Determination of the biaxial strain in the (0001) plane that yields a prescribed volume per atom in AuPd (R-3m)

At which biaxial strain in the (0001) plane does the volume per atom of AuPd (R-3m) come to 16.253 Å³, within 0.020 Å³? This is determined below with r2SCAN in VASP. The settings considered here are restricted to 0, +0.8, +1.6 and +2.4 %.

Starting at +2.4 %, the calculation gives 16.624 Å³. It is known that stretching a crystal usually gives it more volume. With the current value too high, the calculation was therefore repeated at +0.8 %, which yielded 16.369 Å³. A linear estimate from the last two runs places the target near +0.07 %. The closest setting available is 0 %, and it yields 16.240 Å³. The result is therefore sufficiently close to the target of 16.253 Å³, and no further runs were needed.

All runs described above are listed in the table below in the order in which they were performed.

| strain (%) | volume per atom (Å³) |
|---|---|
| 2.4 | 16.624 |
| 0.8 | 16.369 |
| 0 | 16.240 |